Sc3Si2N3O4 (I-4m2): adjusting pressure to reach a required lattice parameter a

In this example, runs with r2SCAN in VASP 6.6.1 are made at different settings of pressure until the lattice parameter a of Sc3Si2N3O4 (I-4m2) lies within 0.002 Å of 3.456 Å. For this question, the available settings are 0, 2.5, 5, 7.5 and 10 GPa only.

The first run, at 0 GPa, gives 3.496 Å. The value so far is too high. Since pressure usually shortens the lattice parameters, the next setting is 2.5 GPa, which gives 3.485 Å.

The last two results, joined by a straight line, meet the target at about 9.1 GPa. At 10 GPa, the available setting closest to this, the result is 3.456 Å. This meets the target of 3.456 Å within the tolerance. The search is complete.